Which of 13 films that contain arsenic has an electron affinity of 3.718 eV, within 0.030 eV? We answer this by calculating the electron affinity of one candidate after another with PBEsol in VASP 6.6.1.

The band gap of each candidate is known from earlier calculations and is listed below.

| candidate | crystal structure | film | band gap (eV) |
|---|---|---|---|
| Ga5As4P(11-20) | R3m | 4.0 Å | 1.559 |
| In5Sb3As2(11-20) | R3m | 6.7 Å | 0.229 |
| Al2InSbAs2(100) | Imm2 | 4.2 Å | 1.426 |
| In3SbAs2(11-20) | P3m1 | 8.8 Å | 0.757 |
| AlGa4AsP4(100) | Imm2 | 5.8 Å | 0.238 |
| Ga2In2SbAs3(11-20) | R3m | 10.6 Å | 0.637 |
| In5SbAs2P2(100) | I-4m2 | 8.6 Å | 0.682 |
| AlIn2SbAs2(010) | Imm2 | 8.6 Å | 0.664 |
| Ga2AsN(010) | Cm | 16.0 Å | 1.017 |
| Al2AsP(110) | – | 8 Å, P at the surface | 1.127 |
| Al2GaAs2P(010) | Imm2 | 17.8 Å | 0.889 |
| LiBeAs(100) | P4/nmm | 14.9 Å | 1.171 |
| CdGeAs2(110) | – | 8 Å, As at the surface | 0.554 |

Among films that contain arsenic, a larger band gap mostly goes with a smaller electron affinity, according to earlier results. The search uses this trend. The calculation begins with Ga2In2SbAs3(11-20) and yields 4.165 eV. Being above the target, the result calls for a larger band gap. The next candidate, Ga2AsN(010) at 1.017 eV, gives 4.147 eV. The value is too high. We therefore turn to Al2InSbAs2(100), whose band gap is larger at 1.426 eV, and obtain 3.853 eV. To lower the result, we select Ga5As4P(11-20), with a larger band gap of 1.559 eV. Its value is 3.729 eV. It is the crystal that was looked for, and the search ends here.